## Finding a target ionisation energy among films that contain silicon

The goal is a crystal with an ionisation energy of 7.452 eV. A deviation of up to 0.100 eV is accepted. There are 10 films that contain silicon to choose from. We calculate them one by one with PBE+D3 in CP2K. The crystal structures had been relaxed with PBE before these calculations. For each candidate, the band gap is known from earlier work. The table collects these results.

```
candidate        crystal structure                    film  band gap (eV)
SrAl2Si2(10-11)              P-3m1                   6.5 Å           0.23
Li4SiGeS6(010)                  Cm                  17.7 Å           2.36
Si5S2O8(001)                     –   9 Å, S at the surface           2.83
SiO2(010)                   Pna2_1                  10.7 Å           4.03
SiGeO4(001)                   P2_1                   7.1 Å           2.84
SiCO4(010)                      Cc                   3.9 Å           5.94
Si5Se2O8(001)                    –  9 Å, Se at the surface           2.37
Si2GeC(110)                 Pmc2_1                   6.0 Å           0.38
ZnSiAsP(11-20)                 R3m                   3.9 Å           0.50
SnSiO4(100)                P-42_1m                  11.3 Å           1.77
```

Earlier results for films that contain silicon show that those with a larger band gap mostly have a higher ionisation energy. This guides the choice of candidate.

ZnSiAsP(11-20) is calculated first. It gives 4.921 eV. Too low. The next candidate should have a larger band gap. SiO2(010), at 4.03 eV, gives 8.131 eV. A straight line through the last two results puts the target at a band gap of about 3.28 eV. Of the crystals left, SiGeO4(001) comes nearest, with 2.84 eV. It gives 8.173 eV. This result goes the wrong way. By the rule of thumb, SiGeO4(001) should have come closer. Clearly the band gap is not the only factor. The search continues. Since the result is too high, SnSiO4(100) comes next. Its band gap of 1.77 eV is smaller. The calculation gives 7.497 eV. This is the crystal that was looked for. The search took four runs.